Determination of the strain along [001] under uniaxial stress at which La2TaNbO8 (P2) attains a specified effective electron mass

Calculations with PBEsol in VASP 6.6.1 are used to establish the strain along [001] under uniaxial stress that gives La2TaNbO8 (P2) an effective electron mass of 2.35 mₑ, to within 0.01 mₑ. Only the settings -1, -0.5, 0, +0.5 and +1 % can be used for runs.

The search is begun at 0 %, where 2.30 mₑ is found. The value is below the target, and the direction of change is not yet known, so -1 % is tried next. It gives 2.27 mₑ. Moving this way led away from the target, so the next run is made at +1 %, yielding 2.35 mₑ. With this result inside the tolerance, the search is complete after three runs.